The question is which of 11 crystals that contain germanium has a minimum direct gap of 3.835 eV. A tolerance of 0.100 eV is allowed. Each candidate is calculated one at a time with LAK in VASP. The structures used here come from a relaxation with r2SCAN.

The table below lists the known mean atomic mass of each candidate.

| candidate | structure | mean atomic mass (u) |
|---|---|---|
| ZrHf2GeO8 | Cmmm | 54.1 |
| GeP2H5CI3 | Amm2 | 44.4 |
| Y4HfGe3O14 | R-3m | 44.4 |
| Si5GeN8 | Pm | 23.2 |
| MgGe2O5 | P-1 | 31.2 |
| Zn4Si3GeN8 | P1 | 33.2 |
| Si2GeC | I-42d | 35.2 |
| Ge2Se3S | C2 | 69.0 |
| GeO2 | P3_121 | 34.9 |
| HfGeN2O | I4mm | 59.0 |
| SiGe5P8 | Pm | 45.6 |

The choice rests on earlier results for crystals that contain germanium. There, a higher mean atomic mass mostly comes with a smaller minimum direct gap. We start with GeP2H5CI3. The result is 1.725 eV. Too low. The next candidate needs a lower mean atomic mass. We take Si5GeN8, at 23.2 u. The result is 5.176 eV. A straight line through the last two results puts the target at a mean atomic mass of about 31.4 u. Among those left, MgGe2O5 comes nearest, at 31.2 u. It gives 3.794 eV. The result meets 3.835 eV. So this crystal is the answer.